GaInSb2 (P3m1): determination of the biaxial strain in the (0001) plane that yields a specified density

At which biaxial strain in the (0001) plane does GaInSb2 (P3m1) attain a density of 5.716 g/cm³, within 0.010 g/cm³? The question was addressed by a series of PBEsol calculations in VASP 6.6.1. Calculations are available only at -1, 0, +1 and +2 %.

Starting at 0 % gave 5.629 g/cm³. Because stretching a crystal usually lowers its density, a result that is too low indicates on which side the next setting lies. -1 % was therefore run, giving 5.714 g/cm³. This lies within the tolerance, and the search was completed.